The goal is a lattice parameter a of 2.8185 Å for FeCo (CsCl type), within 0.0050 Å, by adjusting the pressure. The runs below were done with MACE-MPA-0 in MACE 0.3.16. The set of settings is fixed at 0, 3, 6 and 12 GPa, and runs outside that set are not possible.

The first calculation is at 0 GPa and yields 2.8571 Å. So far the result is too high, and because pressure usually shortens the lattice parameters, the search moves to 3 GPa. That run gives 2.8439 Å. Fitting a straight line to the last two runs gives roughly 8.8 GPa. Taking the nearest available setting, 6 GPa, the result is 2.8313 Å. That moved in the right direction but not far enough. Going further, to 12 GPa, gives 2.8075 Å. No setting hits the target. The target of 2.8185 Å lies between the results for 6 GPa and 12 GPa, which are neighbouring settings, but neither result is within tolerance. The closest is 12 GPa, with 2.8075 Å. A straight line between the two results reaches the target at about 9.2 GPa.